# Crystals of space group C2: a search by band gap

The task is to find, among 12 crystals of space group C2, a crystal whose band gap is 5.632 eV within 0.200 eV. I run PBEsol in GPAW for one candidate after another. Before starting, I list the mean nearest-neighbour distance of the candidates, which earlier calculations have already provided.

| candidate | mean nearest-neighbour distance (Å) |
|---|---|
| Pd7PtMo4 | 2.71 |
| Al3InCd2Se8 | 2.45 |
| LaYTa2O8 | 1.98 |
| GaAg2BTe2Se2 | 2.32 |
| GeC3O8 | 1.41 |
| CdAu3P6 | 2.29 |
| Zr2SiGe3 | 2.70 |
| YInSi2O7 | 1.74 |
| GePb2O6 | 1.94 |
| MgZn3Si4O12 | 1.71 |
| AgAuSb3 | 2.77 |
| Si3CO8 | 1.53 |

Earlier results for crystals of space group C2 show that those with a larger mean nearest-neighbour distance mostly have a smaller band gap. I use this to choose the next candidate.

The first candidate is AgAuSb3, and its band gap comes out as 0.000 eV. This is too low, so I take a crystal with a smaller mean nearest-neighbour distance next: Si3CO8, whose mean nearest-neighbour distance is 1.53 Å. It gives 5.755 eV. That fits 5.632 eV within the tolerance, and the search ends after two runs.